At which strain along [001] under uniaxial stress does the mean nearest-neighbour distance of Co3Rh3W2 (Amm2) come to 2.5680 Å, within 0.0009 Å? Calculations with PBEsol in VASP 6.6.1 are used to answer this. No runs can be made at settings other than 0, +1, +2 and +3 %.

The search begins at 0 %, which gives 2.5530 Å.
So far the result is too low. It is known that stretching a crystal usually moves its atoms apart. This points to +2 % as the next setting, and it gives 2.5679 Å.
The result lies close enough to the target of 2.5680 Å, so no further run is needed.